The task is to find, among 10 crystals that contain vanadium, one whose mean nearest-neighbour distance is 2.535 Å within 0.030 Å. Candidates are calculated one by one with PET-MAD-S 1.6, using UPET. As a guide, the known mean atomic mass of each candidate is collected in the table that follows.

| candidate | structure | mean atomic mass (u) |
|---|---|---|
| Ti2VGe6 | C222 | 64.72 |
| V3Sb | Pm-3n | 68.65 |
| VW | I4_1/amd | 117.39 |
| ZrVP | Pnma | 57.71 |
| NbVBC | R3m | 41.67 |
| VAlC2 | R3m | 25.49 |
| V3WC4 | Pm-3m | 48.09 |
| Ta2Nb5VN8 | P3m1 | 61.84 |
| VWB4 | Pmmm | 46.34 |
| TaVN2 | P-6 | 64.98 |

For crystals that contain vanadium, earlier results link a higher mean atomic mass to a larger mean nearest-neighbour distance in most cases. The choice of the next candidate follows this rule. For VW, the first candidate, the calculation gives 2.680 Å. With the last value too high, V3Sb is taken next, as its mean atomic mass (68.65 u) is lower. The calculation yields 2.525 Å. The crystal sought is therefore this one, found within the tolerance of the target after two runs.